The goal is a maximum zone-centre phonon frequency without LO shift of 378 cm⁻¹, within 8 cm⁻¹. There are 8 crystals that contain niobium to choose from, and each is calculated with PET-MAD-S 1.6 in UPET only when needed.

Known from earlier calculations, the mean nearest-neighbour distance of each candidate is given in the following table.

```
candidate  structure  mean nearest-neighbour distance (Å)
Nb3W5          Im-3m                                2.789
HfTiNbN3        I4mm                                2.145
NbMo2N3        P-6m2                                2.188
TaNb3N4         Cmmm                                2.191
Nb3CN2          Immm                                2.182
NbV2Si6         C2/m                                2.556
Zr2NbVSi4       Pmmm                                2.600
NbGaS4          R-3m                                2.553
```

Among crystals that contain niobium, earlier results show that a larger mean nearest-neighbour distance mostly goes with a lower maximum zone-centre phonon frequency without LO shift. We use this to choose the next candidate.

As a first candidate, Nb3W5 gives 223 cm⁻¹. Since the result is too low, we pick a crystal with a smaller mean nearest-neighbour distance, namely NbGaS4 (2.553 Å), and get 385 cm⁻¹. This crystal matches the target of 378 cm⁻¹ within the tolerance, so it is the one we were looking for.